Tuning the volume per atom of MgZnO2 (P-6m2) by biaxial strain in the (0001) plane

To find the biaxial strain in the (0001) plane at which the volume per atom of MgZnO2 (P-6m2) comes to 10.88 Å³ within 0.02 Å³, we ran rigid-ion Morse calculations in LAMMPS. The possible settings were -3, -2, -1 and 0 %, and runs were restricted to these.

We started at 0 %, which gave 11.02 Å³. Because stretching a crystal usually gives it more volume and the last result was too high, the next setting followed directly: −2 %. Its run gave 10.74 Å³. Drawing a straight line through the last two results put the target near −1.0 %. The closest setting we could use was −1 %. It gave 10.87 Å³. The search ended at −1 %, where the value of 10.87 Å³ met the target.